### Which of the crystals of space group C2/m has the wanted density

Question: which of these 10 crystals of space group C2/m reaches a density of 5.775 g/cm³, within 0.100 g/cm³? I answer it by calculating candidates one by one with PBE in the unnamed code. Known in advance is the mean atomic mass of each candidate, as follows.

\begin{tabular}{lr}
\hline
candidate & mean atomic mass (u) \\
\hline
VO2 & 28 \\
Sb2As2Te3S3 & 87 \\
Si5Ge & 36 \\
Ge3Sn & 84 \\
CaLi4LaGe4 & 50 \\
Na2CO3 & 18 \\
Mn2P2O7 & 26 \\
Ge3Sb2Te3Se3 & 98 \\
Zn6HgO7 & 50 \\
AlBP2 & 25 \\
\hline
\end{tabular}

I choose using a trend from earlier results for crystals of space group C2/m: where the mean atomic mass is higher, the density is mostly higher as well.

I start with Na2CO3, whose density comes out as 2.446 g/cm³.

Since that falls short, I pick Ge3Sn, with the higher mean atomic mass of 84 u. Its result is 5.204 g/cm³.

I draw a straight line through the last two results. It meets the target at a mean atomic mass near 98 u, so I take Ge3Sb2Te3Se3, with 98 u, and get 5.791 g/cm³.

With this I have found the crystal for the target of 5.775 g/cm³ after three runs.